## The volume per atom of WSiGe (P3_212) as a function of the strain along [0001] under uniaxial stress

We want to find the strain along [0001] under uniaxial stress at which the volume per atom of WSiGe (P3_212) reaches 14.265 Å³, within 0.008 Å³. To answer this, we run r2SCAN calculations in the unnamed code. Keep in mind that runs are possible at -1.5, -0.75, 0, +0.75 and +1.5 % and at no other settings.

We begin at 0 %, which gives 14.178 Å³.

We know that stretching a crystal usually gives it more volume. With the current value too low, this points to +0.75 % as the next setting, and the run there gives 14.219 Å³.

A straight line through the last two runs reaches the target at about +1.59 %. The nearest setting available is +1.5 %, which gives 14.261 Å³.

This is within the tolerance, so the search ends here.